Search of crystals of the CsCl type for a specified value of maximum zone-centre phonon frequency without LO shift

This section describes a search among 10 crystals of the CsCl type for one whose maximum zone-centre phonon frequency without LO shift equals 120.9 cm⁻¹, within 6.0 cm⁻¹. Each candidate is calculated individually with PET-MAD-S 1.6 in UPET.

The mean atomic mass is already known for each candidate and is listed in the following table.

| candidate | mean atomic mass (u) |
|---|---|
| YZn | 77.14 |
| YIn | 101.86 |
| CsAu | 164.94 |
| NbW | 138.37 |
| TiZn | 56.62 |
| YCd | 100.66 |
| CsBr | 106.41 |
| WMo | 139.90 |
| AlCo | 42.96 |
| CdAg | 110.14 |

In earlier results for crystals of the CsCl type, those with a higher mean atomic mass have mostly shown a lower maximum zone-centre phonon frequency without LO shift. The search makes use of this relation when selecting candidates. The first candidate is YCd, whose maximum zone-centre phonon frequency without LO shift comes out as 130.6 cm⁻¹. The value lies above the target. The search therefore moves to CsBr, whose mean atomic mass of 106.41 u is higher, and obtains 70.5 cm⁻¹. This is too low, so a crystal with a lower mean atomic mass is chosen next: YIn, with a mean atomic mass of 101.86 u. It gives 124.7 cm⁻¹. This crystal meets the criterion, and no further candidates need to be examined.